Looking through crystals that contain nitrogen for a given formation energy

Which of these 15 crystals that contain nitrogen has a formation energy of -0.40 eV/atom, within 0.09 eV/atom? We find out by running WC in SIESTA on one candidate at a time.

From earlier calculations we already have the volume per atom of each candidate, and we put them in a table.

```
candidate,structure,volume per atom (Å³)
HfN,rock salt,11.454
ScAlGaInN4,P2/m,10.547
ZrWSiN,R3m,14.127
GaIn3As3N,Pmm2,23.510
InAlN2,R3m,13.103
Zr2N2O,I4/mmm,17.687
ScInN2,P4/mmm,12.131
Nb3N2O3,Cmc2_1,12.993
Cd3BN3,P4/mmm,13.328
Al2GaSb2N,P3m1,22.630
Ge3N4,P6_3/m,12.656
Ti3Si3N8,Pm,12.034
Zr2RuN3,P-3m1,11.027
GaSn2N,P6_3/mmc,19.107
CdCN2,I-42d,16.752
```

Earlier results for crystals that contain nitrogen show that those with a larger volume per atom mostly have a higher formation energy. We use that to pick which candidate to try. The first candidate is GaSn2N, which gives 0.18 eV/atom. That lands too high. We choose CdCN2, which has a smaller volume per atom of 16.752 Å³, and get 0.08 eV/atom. The result is above the target, so we go for a smaller volume per atom. With ZrWSiN, at 14.127 Å³, we get -0.65 eV/atom. Here the search comes up empty. The rule and the data so far tell us to look for a volume per atom between 14.127 Å³ and 16.752 Å³. We go through the remaining candidates, and none of them lies there. Of all the results, the value for ZrWSiN, -0.65 eV/atom, comes nearest.